### Finding the biaxial strain in the (001) plane that gives Si3Ge5Sn2 (I-4m2) a target mean nearest-neighbour distance

At which biaxial strain in the (001) plane does the mean nearest-neighbour distance of Si3Ge5Sn2 (I-4m2) reach 2.487 Å, within 0.003 Å? I answer this with PBEsol calculations in VASP 6.6.1. Only the settings -2.4, -1.2, 0, +1.2 and +2.4 % can be calculated here.

The first run, at 0 %, gives 2.462 Å. So far the result is too low, and stretching a crystal usually moves its atoms apart. I therefore tried +2.4 % next and got 2.488 Å.

With this, the search is done. The result is within the tolerance, and it took two runs. Between the runs, interpolation gives about +2.31 % for exactly 2.487 Å.